**The maximum zone-centre phonon frequency without LO shift of GeO2 (rutile) as a function of biaxial strain in the (001) plane**

At which biaxial strain in the (001) plane does the maximum zone-centre phonon frequency without LO shift of GeO2 (rutile) come to 797.06 cm⁻¹, to within 3.00 cm⁻¹? This question is addressed through PBEsol calculations carried out in VASP 6.6.1. Runs are possible at -1.2, 0, +1.2 and +2.4 % and at no other settings.

The initial run was made at +2.4 % and produced 776.60 cm⁻¹.

The starting setting was the most extreme one available. Its value fell short of the target. Settings on the far side do not exist, so the search moved the other way. With +1.2 %, the value is 796.08 cm⁻¹.

The search is therefore complete, having required two runs in total.